We look for the share of Ba replaced by Pb that gives BaCuTe2 (P4/nmm) a density of 7.1 g/cm³, within 0.1 g/cm³, using PBEsol calculations in the unnamed plane-wave code. The available runs cover 0, 25, 50, 75 and 100 % and nothing in between.

We start at 25 % and obtain 6.8 g/cm³. This falls short of the target, but with only one result the direction is unclear. A second run at 50 % gives 7.1 g/cm³. This lies close enough to the target to end the search.